Searching crystals of space group Cm that contain phosphorus for a target formation energy

The target is a formation energy of -0.27 eV/atom, with a tolerance of 0.02 eV/atom. We compute candidates from 12 crystals of space group Cm that contain phosphorus one after the other, using MACE-MPA-0 in MACE 0.3.16. Before the search starts, we list the volume per atom of each candidate from earlier calculations.

| candidate | volume per atom (Å³) |
|---|---|
| Al4In3As6P | 25.4 |
| AlGa3AsPN2 | 16.1 |
| Ga2In4SbAs2P3 | 26.9 |
| Al4As3P | 22.7 |
| AlGaPN | 15.4 |
| Ga2In4As3P3 | 26.1 |
| YAl3P2N2 | 16.8 |
| Ta3AsP2 | 16.1 |
| AlGa5As2P4 | 21.7 |
| AlGa2InPN3 | 14.4 |
| AlB3P2N2 | 10.4 |
| Ag10P2S8I3Cl | 24.7 |

For crystals of space group Cm that contain phosphorus, earlier results link a larger volume per atom with a higher formation energy in most cases. The next choice relies on this. The first candidate is AlGa5As2P4, and its formation energy comes out as -0.43 eV/atom. Since the result is too low, we go to a larger volume per atom: Ga2In4As3P3, at 26.1 Å³, gives -0.27 eV/atom. With its value inside the tolerance around the target of -0.27 eV/atom, this crystal completes the search after two runs.